The task was to find a crystal with a volume per atom of 8.07 Å³, within 0.70 Å³, among 11 crystals of space group R-3m. Calculations used r2SCAN in the unnamed code, one crystal after another.

Each candidate came with a known mean atomic mass, shown below.

| candidate | mean atomic mass (u) |
|---|---|
| Li3In2 | 50 |
| Hg2AsBr | 139 |
| ScInN2 | 47 |
| TaV2B6 | 39 |
| GaAgO2 | 52 |
| B4C | 11 |
| SiGe | 50 |
| Rh3Sn2S2 | 87 |
| GaSb | 96 |
| Zr4NbN5 | 53 |
| MgZrN2 | 36 |

Among crystals of space group R-3m, a higher mean atomic mass had mostly gone with a larger volume per atom in earlier results. We used this to choose.

A first calculation on MgZrN2 gave a volume per atom of 11.46 Å³. The result was above the target. We chose B4C, whose mean atomic mass was lower at 11 u. It gave 7.37 Å³. This crystal met the target of 8.07 Å³. The search ended.